**Finding a crystal with a given volume per atom among crystals that contain thallium**

Our task is to find a crystal. It should have a volume per atom of 24.58 Å³, within 0.30 Å³. The candidates are 11 crystals that contain thallium, and we calculate them one by one with PBEsol in GPAW. Here are the candidates with their mean atomic mass. These values are known in advance.

```
candidate	structure	mean atomic mass (u)
Ga4Tl4TeSe2S5	Pm	96.39
Al2GaTl	P2/m	82.02
AlIn2TlSbAs3	Cm	100.94
La2ScTl9	P-3m1	180.18
AlTl	R-3m	115.68
Tl2PbSe3	C2/m	142.15
MgTlCl3	P6_3/mmc	67.01
Tl2SnSe3	P-1	127.40
GaTlTe2	P4/mmm	132.33
Ga2Tl2TeSe2S	Fmm2	108.23
MnTlF3	cubic perovskite	63.26
```

Here is a useful pattern from earlier results. Among crystals that contain thallium, the volume per atom is mostly larger when the mean atomic mass is higher. This guides the search.

We start with AlIn2TlSbAs3. The calculation gives 28.54 Å³. The value lies above the target. The next candidate should have a lower mean atomic mass. MgTlCl3 has 67.01 u, and it gives 24.62 Å³. This is the crystal we were looking for. The search stops here.